## A search of crystals of four elements for a given effective electron mass

Which of 14 crystals of four elements reaches an effective electron mass of 0.327 mₑ, within 0.030 mₑ? Candidates are calculated one after another with PBEsol in VASP. For each candidate, the band gap is available from earlier calculations. The values are as follows.

```json
[
  {"candidate": "SrZnTeSe", "structure": "R3m", "band gap (eV)": 0.97},
  {"candidate": "Mg2TaAlO6", "structure": "Fm-3m", "band gap (eV)": 1.61},
  {"candidate": "Ti2SnPb3O9", "structure": "P4/mmm", "band gap (eV)": 1.72},
  {"candidate": "Ga4InBN6", "structure": "Cm", "band gap (eV)": 1.40},
  {"candidate": "Rb2LiVS4", "structure": "Fddd", "band gap (eV)": 1.53},
  {"candidate": "Al2Ga3InP6", "structure": "P-4m2", "band gap (eV)": 1.29},
  {"candidate": "MgCd4Se4S", "structure": "Imm2", "band gap (eV)": 0.83},
  {"candidate": "Zn3HgTe3Se", "structure": "Cm", "band gap (eV)": 0.32},
  {"candidate": "ZnCd3Te2Se2", "structure": "Amm2", "band gap (eV)": 0.39},
  {"candidate": "BaSr2Sn3O9", "structure": "P-3m1", "band gap (eV)": 1.13},
  {"candidate": "Al2In4As3P3", "structure": "Pmm2", "band gap (eV)": 0.63},
  {"candidate": "Sr3HfSn2O9", "structure": "P4/mmm", "band gap (eV)": 1.96},
  {"candidate": "Al3BAs2P2", "structure": "P3m1", "band gap (eV)": 0.58},
  {"candidate": "CsPbBrCl2", "structure": "Pmn2_1", "band gap (eV)": 3.00}
]
```

Earlier results for crystals of four elements mostly pair a larger band gap with a larger effective electron mass. The next candidate is chosen on that basis.

The search starts with Al3BAs2P2: effective electron mass is 0.159 mₑ. To raise the value, SrZnTeSe (band gap 0.97 eV, so larger) is tried: 0.284 mₑ. From a straight line through the last two points, the target lies at a band gap of roughly 1.10 eV. BaSr2Sn3O9, with 1.13 eV, comes closest and gives 0.184 mₑ. For BaSr2Sn3O9, the result departs from the target despite its band gap. The search goes on. Ga4InBN6 follows, chosen for its larger band gap of 1.40 eV. Result: 0.190 mₑ. The value is too low. Mg2TaAlO6, whose band gap is larger at 1.61 eV, gives 0.309 mₑ. The target is met within the tolerance, and this crystal ends the search.